## Search among crystals of three elements for a given volume per atom

The 12 candidates are crystals of three elements, and the aim is a volume per atom of 23.19 Å³ within 0.60 Å³. Calculations use PW91 in GPAW 26.7.0, one candidate per run.

The candidates, with their known mean atomic mass:

| candidate | mean atomic mass (u) |
|---|---|
| BaMg2As2 (P-3m1) | 67 |
| HfGeO4 (Cmmm) | 53 |
| GaBP2 (P-4m2) | 36 |
| Na4HF3 (Pm-3m) | 19 |
| Ga2AsP (R3m) | 61 |
| Na4H3F (Pm-3m) | 14 |
| SrHfO3 (cubic perovskite) | 63 |
| AlBAs2 (R3m) | 47 |
| KAlO2 (Fd-3m) | 25 |
| LiTlGe (P6_3mc) | 95 |
| Cs2SnCl6 (Fm-3m) | 66 |
| AlGa2As3 (P3m1) | 65 |

The choice was guided by earlier results for crystals of three elements: where the mean atomic mass is higher, the volume per atom is mostly larger as well.

The search starts with KAlO2, for which a volume per atom of 16.53 Å³ is obtained. Too low. Next comes AlBAs2, whose mean atomic mass is higher (47 u). Result: 18.68 Å³. A straight line through the last two results puts the target at a mean atomic mass of about 93 u. Of those left, LiTlGe comes nearest (95 u) and gives 22.86 Å³. The target of 23.19 Å³ is met by this crystal. The search is complete after three runs.